### Search among single layers for a target effective hole mass

Candidates are taken from 10 single layers and calculated one by one with GPAW at the GLLB-SC level, until one has an effective hole mass within 0.040 mₑ of 0.249 mₑ. Crystal structures were relaxed with r2SCAN+D3(BJ) before these calculations. For each candidate, the minimum direct gap from earlier calculations is listed below.

```
candidate,minimum direct gap (eV)
ZrHfTiS6,2.09
HfPtSe2S2,1.55
PbI2,4.59
Mo2TeS3,2.06
W2MoSeS5,2.33
ZrSeS,1.78
ZnPS3,4.09
AlSe,4.07
W2Se3S,2.19
W2TeSe2S,2.02
```

In earlier results for single layers, minimum direct gap and effective hole mass mostly rise together: a larger minimum direct gap means a larger effective hole mass. This informs which candidate is tried.

W2Se3S is calculated first. Result: 0.420 mₑ.

The value is too high. ZrSeS, whose minimum direct gap is smaller at 1.78 eV, is calculated next and gives 0.269 mₑ.

The result matches 0.249 mₑ, so this crystal is the one sought. The search ends after two runs.